### Control of the band gap of ZrO2 (P4_2/nmc) by biaxial strain in the (100) plane

We determine, with LDA in CP2K, the biaxial strain in the (100) plane at which ZrO2 (P4_2/nmc) attains a band gap of 3.84 eV to within 0.01 eV. Geometries come from an earlier relaxation with PBE. The accessible settings are restricted to -4.5, -3, -1.5 and 0 %.

Starting at 0 % gives 3.88 eV. The first run, at an extreme setting, gave a value too high, so only settings on one side remain. −1.5 % is next and gives 3.81 eV. The neighbouring settings −1.5 % and 0 % bracket the target of 3.84 eV, but neither result is within tolerance. The closest is −1.5 %, with 3.81 eV. Linear interpolation between the two reaches the target at about −0.9 %.